**A target minimum direct gap among crystals with the rock-salt structure**

Among 13 crystals with the rock-salt structure, I look for one with a minimum direct gap of 1.1 eV, allowing 0.1 eV either way. Each candidate is calculated separately with LAK in VASP 6.6.1. Before these calculations, I relaxed the crystal structures with PBE. The following list shows the mean atomic mass of all candidates, which is available before the search begins.

```
candidate,mean atomic mass (u)
KBr,59.50
PbSe,143.09
SrO,51.81
KI,83.00
AgF,63.43
MgSe,51.64
SrTe,107.61
CdO,64.20
PbS,119.63
ScN,29.48
TlCl,119.91
MgO,20.15
InN,64.41
```

For crystals with the rock-salt structure, earlier results suggest that the minimum direct gap is mostly smaller where the mean atomic mass is higher. I let this guide the search. I begin the search with SrO and obtain a minimum direct gap of 3.9 eV. That is too high, so I turn to a crystal with a higher mean atomic mass: TlCl, whose mean atomic mass is 119.91 u. It gives 2.9 eV. Too high, so the next candidate should have a higher mean atomic mass. I pick PbSe, with 143.09 u, which gives 1.1 eV. This candidate is the one I wanted, found after three runs.